Among 11 crystals that contain magnesium, we look for one with a band gap of 0.784 eV within 0.080 eV. PBEsol calculations in VASP handle one candidate after the other. Earlier calculations supply these values of the formation energy for the candidates:

| candidate | formation energy (eV/atom) |
|---|---|
| LiMg2Cd3O8 (R3m) | -1.1303 |
| MgScTe2I (I-4m2) | -0.8790 |
| Mg2ZrHfO6 (I4/m) | -2.9201 |
| Mg2TeSe (P3m1) | -0.9997 |
| MgGe3O4 (P2_1/m) | -1.5084 |
| MgZn2Pd (Heusler) | -0.3656 |
| Mg3Zn3SeO5 (R32) | -1.7305 |
| Mg2TiO4 (P-3m1) | -2.8953 |
| MgSn4O5 (P6_3mc) | -1.3076 |
| CaLi4MgSi2 (R3m) | -0.2427 |
| Mg3ZnSO3 (Amm2) | -1.9708 |

For crystals that contain magnesium, earlier results link a higher formation energy to a smaller band gap in most cases, and the choice of the next candidate follows this trend. We start with LiMg2Cd3O8, whose band gap comes out as 0.000 eV. Too low, so we choose Mg3Zn3SeO5, whose formation energy is lower at -1.7305 eV/atom. Its result is 0.831 eV. That matches the target of 0.784 eV within the tolerance, and the search ends after two runs.